In this protocol the thickness of a film with (100) faces is varied until the ionisation energy of SiO2 (rutile), calculated with LDA in CP2K, matches 9.21 eV within 0.01 eV. Runs are available at 6.4, 8.5, 10.6 and 12.7 Å and at no other setting.

A first calculation at 8.5 Å gives a value of 9.13 eV. Since the value is too low and a single point cannot indicate which way to proceed, a second run at 6.4 Å follows. It gives 9.21 eV. The target of 9.21 eV is thus met within the tolerance, which concludes the search.